**Determination of the share of Si replaced by Ti required for a given lattice parameter c of SiO2 (P3_121)**

The target is a lattice parameter c of 6.1066 Å for SiO2 (P3_121), with a tolerance of 0.0400 Å. The share of Si replaced by Ti is varied between runs, each calculated with PBE in GPAW. At settings other than 0, 33.3, 66.7 and 100 %, no runs could be done.

At 100 %, the first calculation yields 6.3262 Å. At the outermost setting the first result exceeds the target. The remaining candidates all lie on one side of it, so 66.7 % follows, with the result 6.0909 Å. With this value the tolerance is met, and the search is complete. The interpolated setting for exactly 6.1066 Å is about 68.9 %.